Which of 12 films with (001) faces that contain iridium has a work function of 5.43 eV, within 0.04 eV? Calculations with PBE in VASP, one candidate at a time, can find out. As a starting point, here is the mean nearest-neighbour distance of each candidate from earlier calculations.

| candidate | crystal structure | film | mean nearest-neighbour distance (Å) |
|---|---|---|---|
| IrRu(001) | Pmmn | 4.7 Å | 2.5903 |
| IrMo(001) | Pmma | 9.7 Å | 2.7053 |
| Co2IrRuSi4(001) | – | 9 Å, Ru at the surface | 2.3392 |
| Co2PtIrSi4(001) | – | 9 Å, Pt at the surface | 2.3687 |
| IrTe2(001) | Pa-3 | 9.8 Å | 2.6341 |
| CoIrSi2(001) | P2_1 | 9.3 Å | 2.3577 |
| Pd3Ir2(001) | – | 10 Å, Ir at the surface | 2.7107 |
| Pt2Ir(001) | Immm | 8.3 Å | 2.6866 |
| Co2PdIrSi4(001) | – | 9 Å, Pd at the surface | 2.3691 |
| NiPd2IrGe2(001) | P-4m2 | 19.3 Å | 2.4847 |
| IrSi(001) | Pnma | 6.3 Å | 2.3844 |
| Ir(001) | fcc | 11.6 Å | 2.6914 |

Guided by earlier results for films with (001) faces that contain iridium, the search relies on the finding that those with a larger mean nearest-neighbour distance mostly show a larger work function.

To begin, CoIrSi2(001) is calculated. Its work function is 4.65 eV. To bring the value up, a crystal with a larger mean nearest-neighbour distance is chosen: IrTe2(001), at 2.6341 Å. It gives 4.50 eV. That result for IrTe2(001) does not fit the rule of thumb, showing that more than mean nearest-neighbour distance is at play. More candidates remain to be tried. To bring the value up, a crystal with a larger mean nearest-neighbour distance is chosen: Pd3Ir2(001), at 2.7107 Å. It gives 5.69 eV. Going by a straight line through the last two results, the target should sit at a mean nearest-neighbour distance of about 2.6940 Å. Next comes Ir(001) (2.6914 Å), giving 5.55 eV. Since the value is above the target, Pt2Ir(001) follows, its mean nearest-neighbour distance of 2.6866 Å being smaller. It returns 5.43 eV. That matches the target of 5.43 eV, so this crystal is the one sought.